An effective hole mass of 1.037 mₑ, to within 0.060 mₑ, is wanted from among 15 crystals of space group Amm2. The effective hole mass is worked out in CP2K with PBE, one crystal at a time. Earlier calculations give the band gap of each candidate, as listed below.

```
candidate   band gap (eV)
BaZr3Pb2O9          3.178
Ba2NbBiO6           0.910
SrTi2PbO6           2.317
ScBi3Se2O4          1.136
CaTi2SnO6           1.891
KScHf2O6            3.346
RbK3Ni2O4           1.029
KTi2BiO6            2.495
NbGaPb2O6           2.265
Ba2NbSbO6           0.733
CaHf2PbO6           3.204
SrHf2PbO6           3.519
SrZr2PbO6           3.526
Li5PS4Cl2           2.613
MgCd3Se4            0.860
```

Earlier results for crystals of space group Amm2 show that those with a larger band gap mostly have a larger effective hole mass. This guides the choice here, though the rule is drawn from crystals of space group Amm2 only.

SrHf2PbO6 is calculated first and gives 1.454 mₑ. That is too high, so next comes a crystal with a smaller band gap: Li5PS4Cl2, at 2.613 eV. It gives 1.400 mₑ. Above the target, so the search moves to a smaller band gap. CaTi2SnO6, with 1.891 eV, gives 1.079 mₑ. This crystal is the one sought. The search is complete after three runs.